**Search over biaxial strain in its plane for a target minimum direct gap in Bi5SbS9 (single layer)**

Using HSE03 in VASP, we searched for the biaxial strain in its plane that brings the minimum direct gap of Bi5SbS9 (single layer) to 1.426 eV, with a tolerance of 0.010 eV. The structures used here were relaxed beforehand with PBE. Only the settings 0, +1, +2 and +3 % were available for runs, and no values between them have been computed.

The search opened with a run at 0 %, which gave 1.514 eV. After the first run, made at an extreme of the range, came out too high, the direction of the search was fixed, and the following run at +1 % produced 1.426 eV. That is close enough to the target of 1.426 eV, and no further runs were needed.